The question for Rb3BrO (Pm-3m) is at which share of Rb replaced by Cs its lattice parameter a reaches 5.8913 Å, within 0.0200 Å. We answer it with PBE calculations in VASP. We can run the calculations at 0, 16.7, 83.3 and 100 % and at no other settings.

Starting point: 16.7 %, which gives 5.6326 Å. That is too low, and one run does not show which way to move, so the second run goes at 83.3 %. It gives 5.8392 Å.

We are heading the right way, just not far enough yet. At 100 % the result is 5.8888 Å. The search ends here, since this is within the tolerance. Total: three runs.